**Search for the pressure that yields a target lattice parameter a in MnHgSeS (P3m1)**

The pressure at which the lattice parameter a of MnHgSeS (P3m1) reaches 4.096 Å, within 0.002 Å, is determined from PBEsol calculations performed with VASP. Only the settings 0, 0.5, 1 and 2 GPa were accessible to the calculations.

An initial run at 0 GPa yields 4.146 Å. Because pressure usually shortens the lattice parameters and the current value was too high, 1 GPa was chosen for the next run, giving 4.121 Å.

The target is estimated at roughly 2.00 GPa by a straight line through the last two points. The calculation is performed at the nearest available setting, 2 GPa, giving 4.097 Å. The target of 4.096 Å is thus met within the tolerance, and no further runs were required.